Using r2SCAN in the unnamed code, we looked for the pressure at which the volume per atom of ZrHf2TiO8 (R3m) equals 10.29 Å³ to within 0.01 Å³. Runs are only possible at the following settings: 0, 2, 4, 6 and 8 GPa.

At 0 GPa, the first calculation yields 10.45 Å³. Our current value is too high. Physics points the way here: pressure lowers the volume per atom. Following that, we moved to 4 GPa and obtained 10.29 Å³. This meets the tolerance, and the search is finished.